# Finding the biaxial strain in the (0001) plane that gives LaAlO3 (R-3c) a chosen static permittivity

Suppose we need the static permittivity of LaAlO3 (R-3c) to be 25.22, within 0.20. We find the biaxial strain in the (0001) plane that achieves this by calculating with r2SCAN+D3(BJ)-ATM in the unnamed code at one setting after another. The calculations can only be run at the following settings: -4.5, -3, -1.5 and 0 %.

The first run, at 0 %, gives 26.19.

We started at the edge of the range of settings. That result was too high, which left only the settings on one side as candidates. Of these, -1.5 % came next, with a result of 25.23.

The value is within the tolerance, which completes the search after two runs.